Target volume per atom of Mn3TeO6 (R-3) reached through the strain along [11-20] under uniaxial stress

Calculations with MACE-MPA-0 in MACE are used to find the strain along [11-20] under uniaxial stress at which Mn3TeO6 (R-3) has a volume per atom of 12.714 Å³, to within 0.004 Å³. Calculations are available for -1, -0.5, 0, +0.5 and +1 % only.

The first calculation, at 0 %, results in 12.752 Å³. So far the value is too high. -0.5 % is tried next, since stretching a crystal usually gives it more volume. It gives 12.733 Å³. From the last two runs, a straight line suggests about -1.00 %. The closest setting available is -1 %, which yields 12.714 Å³. This is within the tolerance, and the search is ended.